Which biaxial strain in the (0001) plane gives Al8Sb3AsP4 (R3m) a mean nearest-neighbour distance of 2.421 Å, within 0.002 Å? This is determined with PET-OMAD-S in UPET. The settings open to calculation are -4.5, -3, -1.5 and 0 %, and no others.

Starting at 0 % gives 2.432 Å. The current value is too high. It is known that stretching a crystal usually moves its atoms apart. The next setting is therefore -1.5 %, giving 2.421 Å. This is within the tolerance. The search is complete after two runs.